Which of 9 crystals of space group Pm has a mean nearest-neighbour distance of 2.0149 Å, within 0.0200 Å? We calculate the mean nearest-neighbour distance one candidate at a time with PET-OMAD-S+D3(BJ) in UPET 0.3.1.

For each candidate, the mean atomic mass is already known:

```json
[
  {"candidate": "Al7BN8", "mean atomic mass (u)": 19.5},
  {"candidate": "ZnCd3Te2Se2", "mean atomic mass (u)": 102.0},
  {"candidate": "ScAl7N8", "mean atomic mass (u)": 21.6},
  {"candidate": "Al2GaInAs3P", "mean atomic mass (u)": 61.8},
  {"candidate": "Mo4Se5S3", "mean atomic mass (u)": 72.9},
  {"candidate": "Si7SnC8", "mean atomic mass (u)": 25.7},
  {"candidate": "Si7PbC8", "mean atomic mass (u)": 31.2},
  {"candidate": "AlGa2In3P6", "mean atomic mass (u)": 58.1},
  {"candidate": "Si7GeC8", "mean atomic mass (u)": 22.8}
]
```

Earlier results for crystals of space group Pm show that those with a higher mean atomic mass mostly have a larger mean nearest-neighbour distance. We use this to guide the choice.

1. Si7GeC8 comes first. Its mean nearest-neighbour distance is 1.8779 Å.
2. Too low, so we turn to a higher mean atomic mass and pick Si7SnC8 (25.7 u). The result is 1.8846 Å.
3. Since the value is too low, we choose Si7PbC8, with a higher mean atomic mass of 31.2 u, and obtain 1.8892 Å.
4. The result falls short of the target. Next comes AlGa2In3P6, whose mean atomic mass is higher at 58.1 u, and it yields 2.3818 Å.

The results so far and the search rule put the mean atomic mass of the wanted crystal between 31.2 u and 58.1 u. No untried candidate falls in that range, so the search ends without a match. The closest result belongs to Si7PbC8, with 1.8892 Å.